Choice of pressure for a set volume per atom of SrScCu10 (P6/mmm)

Which pressure gives SrScCu10 (P6/mmm) a volume per atom of 13.89 Å³? The tolerance is 0.10 Å³. Runs with CHGNet 0.3.0 in the chgnet package settle this. Runs are available only at the following settings: 0, 4, 8 and 16 GPa.

Starting at 0 GPa gives a value of 15.02 Å³.

The result up to now is too high. The relevant fact is that pressure lowers the volume per atom. This points toward 4 GPa. At 4 GPa the value is 14.40 Å³.

By a linear estimate, the target lies near 7.3 GPa. The next run uses 8 GPa, which is nearest. It gives 13.85 Å³.

The tolerance is met. The search is complete after three runs.

The table below lists all runs in the order in which they were made.

| pressure (GPa) | volume per atom (Å³) |
|---|---|
| 0 | 15.02 |
| 4 | 14.40 |
| 8 | 13.85 |